The aim of this part was to find the strain along [001] under uniaxial stress at which the maximum zone-centre phonon frequency without LO shift of TiTaRu2 (P4/mmm) reached 269.0 cm⁻¹, within 0.2 cm⁻¹. To answer this, calculations were run with PBE in VASP. The only settings at which runs could be carried out were -1, 0, +1 and +2 %.

The search began at 0 %, with a result of 264.3 cm⁻¹. The value was below the target. Since one run could not show the direction, a second run was made at −1 %, which gave 257.6 cm⁻¹. From a straight line through the two most recent runs, the target lay at about +0.7 %. The next run was made at +1 %, the nearest available setting, and gave 268.5 cm⁻¹.

Since the last step moved toward the target without reaching it, the next run was made further on, at +2 %, and gave 269.1 cm⁻¹. As this was close enough to 269.0 cm⁻¹, the search was finished. Interpolating between the runs, exactly 269.0 cm⁻¹ would have been reached at about +1.83 %.